The task is to identify, from 12 crystals that contain oxygen, a crystal whose effective electron mass equals 0.56 mₑ within 0.04 mₑ. I proceed candidate by candidate, calculating the effective electron mass with AM05 in SIESTA.

For each candidate I already have the band gap from previous calculations, which the following table lists.

| candidate | structure | band gap (eV) |
|---|---|---|
| ScAlO3 | C2/m | 4.16 |
| Rb2KTa3O9 | P3m1 | 2.07 |
| ZnSnO3 | I4/mcm | 0.36 |
| Ba2TaAlO6 | Fm-3m | 3.56 |
| HfSi2GeO8 | Cm | 2.93 |
| KLaHf2O6 | Amm2 | 3.39 |
| CaSiO3 | cubic perovskite | 3.60 |
| NaLiTaNbO6 | R3 | 3.07 |
| AlGaO3 | R3c | 3.66 |
| TaAgO3 | cubic perovskite | 1.75 |
| AlInO3 | R3m | 2.04 |
| RbLiTa2O6 | Fm-3m | 2.06 |

To choose among the candidates, I rely on a trend seen in earlier results for crystals that contain oxygen: where the band gap is larger, the effective electron mass is mostly larger as well. I began with ZnSnO3, for which the effective electron mass comes out as 0.10 mₑ. The result is below the target. Moving to a larger band gap, I took TaAgO3, at 1.75 eV, which gives 0.34 mₑ. A linear estimate from the last two results places the target near a band gap of 3.02 eV. The closest remaining candidate is NaLiTaNbO6 (3.07 eV), which gives 1.13 mₑ. A straight line through the last two results puts the target at a band gap of about 2.12 eV. Of the remaining candidates, Rb2KTa3O9 comes nearest, at 2.07 eV, and it gives 0.44 mₑ. This is too low, so I turned to a crystal with a larger band gap: HfSi2GeO8, whose band gap is 2.93 eV. It gives 0.55 mₑ. The search is over: this is the crystal that meets the target of 0.56 mₑ.